We want the thickness of a film with (10-10) faces at which the mean nearest-neighbour distance of Ta2NbP3 (P-62m) reaches 2.5180 Å, within 0.0010 Å, and we find it with PET-OMat-S calculations in UPET. The runs are limited to 4.9, 9.9, 14.8 and 19.7 Å, and nothing in between.

At 4.9 Å, our first calculation gives 2.4970 Å.

Starting at an end of the range, we get a value that is too low. That leaves one direction to search in. 14.8 Å comes next and gives 2.5183 Å.

We now hit 2.5180 Å within the tolerance, which finishes the search after two runs.